Which of 9 crystals that contain phosphorus comes to a minimum direct gap of 0.61 eV, within 0.07 eV, was determined through successive PBEsol+D3(BJ) calculations in PySCF, one candidate per run. The crystal structures used in these calculations had previously been relaxed with PBEsol.

The table below gives the known mean atomic mass of every candidate.

```json
[
  {"candidate": "Al3In2P5", "structure": "R3m", "mean atomic mass (u)": 47},
  {"candidate": "InP", "structure": "zinc blende", "mean atomic mass (u)": 73},
  {"candidate": "Al2AsP", "structure": "R3m", "mean atomic mass (u)": 40},
  {"candidate": "AlP", "structure": "zinc blende", "mean atomic mass (u)": 29},
  {"candidate": "CaZn2P2", "structure": "P-3m1", "mean atomic mass (u)": 47},
  {"candidate": "AlP", "structure": "wurtzite", "mean atomic mass (u)": 29},
  {"candidate": "AlGa2P3", "structure": "P3m1", "mean atomic mass (u)": 43},
  {"candidate": "AlGa2P3", "structure": "I-4m2", "mean atomic mass (u)": 43},
  {"candidate": "Al2In3As2P3", "structure": "R3m", "mean atomic mass (u)": 64}
]
```

The choice was guided by earlier results for crystals that contain phosphorus, in which a higher mean atomic mass usually accompanied a smaller minimum direct gap. For AlP (zinc blende), the first crystal calculated, the minimum direct gap is 3.18 eV. The result lies above the target, and the search moves to a higher mean atomic mass. For Al2In3As2P3 (64 u) the calculation yields 0.66 eV. This crystal is therefore the one that was sought, and the search ended there.